At which pressure does ZnGeP2 (chalcopyrite) have a minimum direct gap of 0.65 eV? A deviation of up to 0.03 eV is accepted. The search uses PBEsol calculations run in the unnamed code. Calculations can be performed at -1, 0, 0.9, 2.1, 4.5, 9, 15, 22.5 and 30 GPa and at no other setting.

At 0 GPa, the first run gives 1.24 eV. The result lies above the target. The direction of change is not yet known. A second run follows at -1 GPa. It gives 1.27 eV. The last two results define a straight line. It meets the target near 19.67 GPa. The next run is at 22.5 GPa, the nearest available setting, and gives 0.78 eV. By a straight line through the last two points, the target lies near 28.73 GPa. 30 GPa is the nearest setting available. It yields 0.66 eV. With 0.66 eV, the run at 30 GPa matches the target of 0.65 eV. No further runs are needed.

All runs from this protocol are collected in the following table. They appear in the order of execution.

\begin{tabular}{lr}
\hline
pressure (GPa) & minimum direct gap (eV) \\
\hline
0 & 1.24 \\
-1 & 1.27 \\
22.5 & 0.78 \\
30 & 0.66 \\
\hline
\end{tabular}